Goal: the biaxial strain in the (001) plane at which the density of Ti2Ta4WC7 (Cm) reaches 12.300 g/cm³, within 0.020 g/cm³. Calculations with PBE in VASP 6.6.1 answer this. The available settings are limited to -2.4, -1.6, -0.8 and 0 %.

Run 1 at 0 % gives 11.894 g/cm³. So far the result is too low, and stretching a crystal usually lowers its density. The search therefore moves to -0.8 %, giving 12.026 g/cm³.

By a straight line through the last two points, the target lies near -2.46 %. At -2.4 %, the closest available, the result is 12.292 g/cm³. The target, 12.300 g/cm³, is met within tolerance. Search complete.